## On the share of Ca replaced by Zn required for a given volume per atom of CaTe (NiAs type)

At what share of Ca replaced by Zn does the volume per atom of CaTe (NiAs type) reach 29.8 Å³, to within 0.4 Å³? This question is addressed here by calculations with HSE06 in the unnamed code. The set of settings at which calculations were possible is limited to 0, 33.3, 50, 83.3 and 100 %.

The first calculation, at 0 %, gives 32.8 Å³. A value that is too high at an extreme setting leaves only one direction open. Accordingly, 50 % was examined next, and it gave 28.5 Å³. A straight line through the preceding two runs meets the target at approximately 35 %. Since 33.3 % is the nearest setting available, the calculation is made there, giving 30.0 Å³. Since this agrees with the target of 29.8 Å³ to within the tolerance, the search concludes after three runs.